Target: an ionisation energy of 4.75 eV for Ga2In2SbAs3 (Cm), within 0.02 eV, set by thickness of a film with (010) faces. Runs use PBEsol in CP2K. Calculations are available only at 4.2, 6.3, 8.5 and 10.6 Å.

The first run, at 6.3 Å, gives 4.84 eV. Since the result is too high and the direction is not yet known, a second run at 8.5 Å follows, giving 4.79 eV. Moving further in the same direction, a run at 10.6 Å gives 4.74 eV. The target 4.75 eV is met within the tolerance, which ends the search after three runs.